### Search over biaxial strain in the (001) plane for a set mean nearest-neighbour distance of Si7Sn5 (Cm)

Target: a mean nearest-neighbour distance of 2.4920 Å for Si7Sn5 (Cm), within 0.0010 Å. To get there, the biaxial strain in the (001) plane is changed and each run is calculated in UPET 0.3.1 with PET-OMAD-S. The available settings are -1, 0, +1 and +2 %, and no others can be run.

The first setting tried is 0 %, which gives 2.4759 Å.

Current value too low. As stretching a crystal usually moves its atoms apart, +1 % is the setting to try now. It gives 2.4848 Å.

The last two runs, joined by a straight line, put the target near +1.8 %. Next is +2 %, the nearest available, with 2.4926 Å.

That is within the tolerance of the target, so the search stops here.